We want to know at which biaxial strain in its plane the mean nearest-neighbour distance of SnSe (single layer) comes to 2.717 Å, give or take 0.001 Å. The calculations were done with PBE in GPAW 26.7.0. I should say that runs are possible at 0, +1.2, +2.4 and +4.8 % and at nothing in between.

The first setting tried was 0 %, and it gave 2.721 Å. Next comes +2.4 %, with a result of 2.714 Å. The reason for this choice is that the first run, at an end of the available settings, gave a value that was too high, which leaves only one side open. Going by a straight line through the last two points, the target should be reached near +1.4 %. The nearest available setting, +1.2 %, gave 2.718 Å. That meets the target within the tolerance, so there was no need to go further. In all, the search used three runs.

I have collected all of these runs in the table below, kept in the order in which they were made.

| strain (%) | mean nearest-neighbour distance (Å) |
|---|---|
| 0 | 2.721 |
| 2.4 | 2.714 |
| 1.2 | 2.718 |